The question to be answered is at which biaxial strain in the (100) plane the strain normal to the plane of WMoS4 (C2/m) reaches -0.37 %, within 0.05 %. It is answered by calculations with MACE-MPA-0+D3(BJ) in MACE. Calculations can be carried out at the following settings only: -1, -0.5, +0.5 and +1 %.

The first run, at -1 %, gives 0.45 %. It is known that a crystal that is stretched in a plane usually gets thinner across it. With the current value too high, the setting is therefore moved to +0.5 %, and -0.24 % is obtained.

A straight-line estimate from the last two runs gives approximately +0.78 %. The nearest possible setting, +1 %, is taken, and a value of -0.48 % results. The target -0.37 % lies between the results for the neighbouring settings +0.5 % and +1 %, but neither result falls within the tolerance. The closest is obtained with +1 %, namely -0.48 %. A straight line between the two results reaches the target at about +0.77 %.

The table below lists the runs described above, in the order in which they were performed.

| strain (%) | normal strain (%) |
|---|---|
| -1 | 0.45 |
| 0.5 | -0.24 |
| 1 | -0.48 |